**A target density for AlAs (wurtzite) and the biaxial strain in the (0001) plane that yields it**

This search concerns AlAs (wurtzite). We want its density to come to 3.94 g/cm³, within 0.02 g/cm³, by choosing the biaxial strain in the (0001) plane. Each setting is calculated with LDA in VASP 6.6.1. Settings in between cannot be run. The allowed settings are -3, -1.5, 0, +1.5 and +3 %.

At 0 %, the first run gives 3.76 g/cm³. The result so far is too low. We know that stretching a crystal usually lowers its density. So the next run uses -1.5 %. It gives 3.85 g/cm³. A straight line through the last two runs reaches the target at about -3.0 %. The nearest available setting is -3 %. It gives 3.94 g/cm³. At -3 %, the result is 3.94 g/cm³. This lies within the tolerance. The search ends after three runs.